Adjusting pressure to reach a target change in volume per atom in KScNb2O6 (P4/mmm)

For KScNb2O6 (P4/mmm), the pressure is varied until the change in volume per atom comes to -2.70 % within 0.30 %, with each run calculated by PBE in VASP 6.6.1. The available settings are 5, 10, 15 and 20 GPa, and runs at settings in between are not possible.

A first run at 20 GPa comes out at -8.72 %. Too low at the extreme setting means the remaining settings are all on one side. The next run uses 10 GPa and returns -4.89 %. Following a linear estimate from the last two results, the target lies near 4.3 GPa, so the next run is at 5 GPa. It gives -2.61 %. Here the result falls within the tolerance around the target -2.70 %, and the search ends.